Finding the biaxial strain in the (001) plane that gives Al2InN3 (I-4m2) a chosen basal-plane lattice thermal conductivity at 300 K

This search looks for the biaxial strain in the (001) plane that gives Al2InN3 (I-4m2) a basal-plane lattice thermal conductivity at 300 K of 118.8 W/(m K), to within 1.0 W/(m K). Each run is a PBEsol calculation in Quantum ESPRESSO. The possible settings are -4.5, -3, -1.5 and 0 %. Values between them were not calculated.

The search starts at 0 %. This gives 111.8 W/(m K). A result that is too low at an extreme setting leaves settings on one side only. The search therefore continued with -1.5 %. This run gave 119.5 W/(m K). The result lies within the tolerance. No further runs were needed.